For TiSe5 (Cmcm), I searched for the pressure that brings the lattice parameter c to 12.1752 Å ± 0.0060 Å. All runs used rev-vdW-DF2 in VASP. My runs are restricted to a fixed set of settings, namely 0, 0.5, 1 and 1.5 GPa.

At 1 GPa, the first result was 12.0893 Å. At this point the result is too low. I know that pressure usually shortens the lattice parameters, so the next setting to try is 0 GPa. It gave 12.1718 Å. The result lies within the tolerance of the target, so no further runs are needed.